Screening of crystals that contain titanium for a target heat capacity at 300 K

The question was which of 10 crystals that contain titanium would reach a heat capacity at 300 K of 18.83 J/(K·mol of atoms), to within 0.20 J/(K·mol of atoms). To answer it, the heat capacity at 300 K was calculated for one candidate after another with r2SCAN, using VASP 6.6.1.

For all candidates, the mean atomic mass was already available, as shown in the table.

| candidate | mean atomic mass (u) |
|---|---|
| Ba2TiSnO6 (Fm-3m) | 54 |
| TiAl3N4 (Pm-3m) | 23 |
| Ba2HfTiO6 (Fm-3m) | 60 |
| TiN (P6_3/mmc) | 31 |
| Ba2TiNbO6 (Fm-3m) | 51 |
| TiN (zinc blende) | 31 |
| TiAl (P4/mmm) | 37 |
| TiS2 (Fd-3m) | 37 |
| TiSi (Cmcm) | 38 |
| TiO2 (I4_1/amd) | 27 |

Earlier results showed a trend for crystals that contain titanium: those with a higher mean atomic mass mostly had a higher heat capacity at 300 K. This guided which candidate was tried.

The first candidate was TiAl3N4, with a calculated heat capacity at 300 K of 17.10 J/(K·mol of atoms).

Because the result was too low, the search turned to a higher mean atomic mass. TiAl, with a mean atomic mass of 37 u, gave 22.87 J/(K·mol of atoms).

A linear estimate based on the last two results gave a mean atomic mass of about 27 u. The closest remaining candidate, TiO2 at 27 u, gave 18.47 J/(K·mol of atoms).

This was too low, so a crystal with a higher mean atomic mass was chosen next: TiN (P6_3/mmc), whose mean atomic mass was 31 u. It gave 18.68 J/(K·mol of atoms).

The result was within the tolerance, so this crystal was the one looked for.